For NaBiH6 (R-3), the biaxial strain in the (0001) plane was sought at which the energy above the undeformed crystal equalled 0.20 meV/atom to within 0.04 meV/atom. The energy above the undeformed crystal was calculated with PBE using GPAW 26.7.0. The calculations were restricted to -1.5, -0.75, +0.75 and +1.5 %, and no other settings were available.

At +0.75 %, the initial calculation yielded −0.17 meV/atom. This was lower than the target. A single result did not show in which direction to move, so the calculation was repeated at −0.75 %, which gave 0.18 meV/atom. This value satisfied the tolerance set for the target, and the search finished after two runs in total.